# Which biaxial strain in the (100) plane gives TiTa (P4/nmm) the wanted in-plane stress

I looked for the biaxial strain in the (100) plane at which the in-plane stress of TiTa (P4/nmm) comes to -4.1 GPa, within 0.4 GPa, using PBEsol in VASP. The setup allows runs at -3, -1.5, +1.5 and +3 % and at no other settings.

At +3 %, the first run gives 4.5 GPa. The value so far is too high. Since more stretching needs more tensile stress, the next run was -1.5 %, which gave -2.6 GPa.

A linear estimate through the last two runs gives about -2.5 %. -3 % is the nearest setting there, with -4.1 GPa. This lies within the tolerance of the target, which ends the search.